The search covers 13 crystals that contain cobalt and looks for a maximum zone-centre phonon frequency without LO shift of 628.01 cm⁻¹ within 8.00 cm⁻¹. Each candidate is calculated in turn with PET-OMat-S in UPET.

Known mean atomic mass for all candidates:

```
candidate   structure  mean atomic mass (u)
Co4SiGe7           C2                  64.4
MnCo4Ni3        P-4m2                  58.3
CoCuAgSn        F-43m                  87.3
TiNbAl3Co3      P-4m2                  49.8
Fe5Co2           C2/m                  56.7
Co3Si2Ge         Cmmm                  50.9
CoCu        CsCl type                  61.2
LaGdCo4         F-43m                  88.6
TaCo2Ru2W        Imm2                 114.1
ScTaMnCo         P4mm                  84.9
Fe2Co3Ge        P-3m1                  60.2
Mg4CdCoO6       P-3m1                  30.4
MnCo2Ni4Pt       Pmm2                  75.3
```

Within crystals that contain cobalt, candidates with a higher mean atomic mass have mostly shown a lower maximum zone-centre phonon frequency without LO shift in earlier results, which directs the selection.

Starting with Fe2Co3Ge, the result is 257.43 cm⁻¹.

The result lies below the target, so the search moves to a lower mean atomic mass. Mg4CdCoO6, at 30.4 u, gives 632.43 cm⁻¹.

The search stops here, since this crystal matches 628.01 cm⁻¹.